This search uses PET-OMat-S+D3(BJ) in UPET to find out at which biaxial strain in the (0001) plane the mean nearest-neighbour distance of Ga2TeSe (P6_3mc) comes to 2.5039 Å, within 0.0010 Å. For this, the options are -1.6, -0.8, 0, +0.8 and +1.6 %, with nothing outside that list.

The first run, at 0 %, gives 2.5155 Å.

The current value is too high. It is known that stretching a crystal usually moves its atoms apart, so -0.8 % is the sensible next setting. It gives 2.5099 Å.

The last two runs, joined by a straight line, suggest about -1.66 %. At -1.6 %, the nearest setting on offer, the result is 2.5046 Å.

That is within tolerance of the target, so the search stops here after three runs.